### Searching among crystals of space group R-3m that contain oxygen for a chosen band gap

Which of 9 crystals of space group R-3m that contain oxygen has a band gap of 4.91 eV, within 0.20 eV? To answer this, mBJ calculations are run in VASP on one candidate after another. Before these calculations, the structures were relaxed with a different method, LDA. The table below lists the candidates together with their mean atomic mass, which is already known.

```
candidate  mean atomic mass (u)
AlAgO2                       42
ScAgO2                       46
ScTlO2                       70
LiGaO2                       27
Sr3P2O8                      35
LiAlO2                       16
NaScO2                       25
KScO2                        29
RbScO2                       41
```

Earlier results suggest a useful rule for crystals of space group R-3m that contain oxygen: where the mean atomic mass is higher, the band gap is mostly smaller. The search followed this rule in choosing candidates. The search begins with LiGaO2, for which the calculation gives 6.55 eV. The value exceeds the target, and the search therefore moves to a higher mean atomic mass. For Sr3P2O8, with a mean atomic mass of 35 u, the result is 7.63 eV. The calculation for Sr3P2O8 departs from the expected trend and moves away from the target. This indicates that other factors besides the mean atomic mass play a part. The search continues with the remaining candidates. Since the result lies above the target, the next candidate should have a higher mean atomic mass. This is AlAgO2, with 42 u, and its calculation gives 2.45 eV. The last two results define a straight line that reaches the target at a mean atomic mass of about 39 u. Of the candidates not yet calculated, RbScO2 (41 u) is closest, and its result is 4.81 eV. With this result the search is complete: this crystal is the one that was looked for, and it took four runs to find it.